**Searching crystals that contain nitrogen for a chosen band gap**

Task: among 12 crystals that contain nitrogen, find one whose band gap is 1.3 eV, within 0.1 eV. The band gap comes from HSEsol calculations in VASP, done one at a time. Before these calculations, the structures had been relaxed with PBE.

The mean atomic mass is already known for every candidate:

```
candidate     structure  mean atomic mass (u)
Ga2InN3           P-3m1                 49.38
Sc4AlInN6            C2                 33.81
TaN           rock salt                 97.48
YAlGa2N4             Pm                 38.92
GaN           NiAs type                 41.87
KLiHfN2           P-4m2                 50.51
AlGa2N3            P3m1                 34.74
GaSbN2             P3m1                 54.87
YN            rock salt                 51.46
AlGaPN              R3m                 35.42
Ti3Si3N8             Pm                 24.28
AlGaInB3P3N3         P3                 31.57
```

Earlier results for crystals that contain nitrogen show that those with a higher mean atomic mass mostly have a smaller band gap. This guides the choice of the next candidate.

For a start, YAlGa2N4 is taken. Its band gap is 2.8 eV.

The value lies above the target, so the next candidate needs a higher mean atomic mass. GaSbN2, with 54.87 u, gives 0.6 eV.

A linear estimate through the last two points gives a mean atomic mass of about 49.80 u. The nearest candidate still untried is Ga2InN3, at 49.38 u, and it gives 1.3 eV.

This crystal meets the target, which ends the search after three runs.